**Finding the thickness of a film with (110) faces that gives TiRu (CsCl type) the wanted density of states near the Fermi level**

We looked for the thickness of a film with (110) faces at which the density of states near the Fermi level of TiRu (CsCl type) comes to 0.74 states/eV per atom, give or take 0.01 states/eV per atom. All runs were done with LDA in GPAW. These calculations start from structures that were relaxed with r2SCAN beforehand. The available runs cover 6.5, 8.6, 10.8 and 12.9 Å, and nothing in between or beyond.

At 12.9 Å, the first result is 0.64 states/eV per atom.

At the end of the range, the first run gave a value that is too low. That leaves settings on one side only. Next is 8.6 Å, which gives 0.73 states/eV per atom. That counts as a match for the target, and the search ends here after two runs.